## Data on crystals that contain titanium: selection by Fermi velocity

A crystal with a Fermi velocity of 4.0 ×10⁵ m/s, to within 0.2 ×10⁵ m/s, is to be found among 10 crystals that contain titanium. Each candidate is calculated in turn with PBEsol in FLEUR MaX-R8.1. The structures used here were obtained beforehand by relaxation with LDA. Below, the mean atomic mass, already known for every candidate, is listed.

| candidate | structure | mean atomic mass (u) |
|---|---|---|
| TiFeCoRe | P4mm | 87 |
| TiVGe2 | P-6m2 | 61 |
| TiGe | rock salt | 60 |
| ZrTiN2 | R-3m | 42 |
| ZrTiGe2 | Amm2 | 71 |
| Ti2Ag | I4/mmm | 68 |
| TiFeRhRe | P4mm | 98 |
| HfTiGe2 | Amm2 | 93 |
| TiRu | CsCl type | 74 |
| Ti2InAg | P4mm | 80 |

Among crystals that contain titanium, a higher mean atomic mass has mostly been found together with a lower Fermi velocity in earlier results, and the selection was guided accordingly.

First, Ti2InAg is calculated, giving a Fermi velocity of 2.6 ×10⁵ m/s. Since the value is too low, a candidate with a lower mean atomic mass is chosen. Ti2Ag (68 u) gives 3.2 ×10⁵ m/s. The last value lies below the target. Moving to a lower mean atomic mass, TiVGe2 (61 u) is calculated, and 4.1 ×10⁵ m/s is obtained. The target 4.0 ×10⁵ m/s is thereby met, so this crystal was taken as the one looked for.